The question is at which biaxial strain in the (001) plane the mean nearest-neighbour distance of CoNiPd2Ge4 (Pm) equals 2.4003 Å, to within 0.0005 Å. It is answered by PBE calculations carried out in GPAW 26.7.0. Runs are available only at the following settings: -1.5, -1, -0.5 and 0 %.

Starting at 0 %, the result is 2.4096 Å.
The current result is too high. It is known that stretching a crystal usually moves its atoms apart. Accordingly, -1 % is chosen next. Result: 2.4034 Å.
Assuming a linear dependence between the last two runs gives -1.50 %. The closest setting available, -1.5 %, yields 2.4003 Å.
This meets the target: at -1.5 % the value is 2.4003 Å. The search used three runs.